Selecting from crystals that contain gallium by shear modulus

Out of 13 crystals that contain gallium, one with a shear modulus of 99 GPa is sought, within 4 GPa. Each candidate is calculated in turn with PET-MAD-S 1.6 in UPET. The table below gives the formation energy of every candidate, taken from earlier calculations.

\begin{tabular}{lrr}
\hline
candidate & structure & formation energy (eV/atom) \\
\hline
Ga2In3P5 & Imm2 & -0.4128 \\
ScAl4GaN6 & Cm & -1.4926 \\
Al6GaAs7 & R3m & -0.5913 \\
GaCuTeS & Amm2 & -0.4239 \\
AlGa2BiAs2 & I-4m2 & -0.3153 \\
Ga3As2N & Imm2 & -0.3219 \\
Ga4InAs4N & R3m & -0.3352 \\
Ga4Sb2AsP & Pm & -0.3230 \\
YSc4GaN6 & Cmmm & -1.7642 \\
LiGa2 & P6/mmm & -0.2959 \\
Al3Ga4N7 & R3m & -1.0842 \\
AlGa3In2N6 & P3m1 & -0.5735 \\
GaIn3BiP3 & Pmm2 & -0.2474 \\
\hline
\end{tabular}

Earlier results for crystals that contain gallium show that those with a higher formation energy mostly have a lower shear modulus. This guides the choice of the next candidate. For a start, GaCuTeS is taken. Its shear modulus is 24 GPa. The value lies below the target, so the next candidate needs a lower formation energy. ScAl4GaN6, with −1.4926 eV/atom, gives 99 GPa. This crystal meets the target, which ends the search after two runs.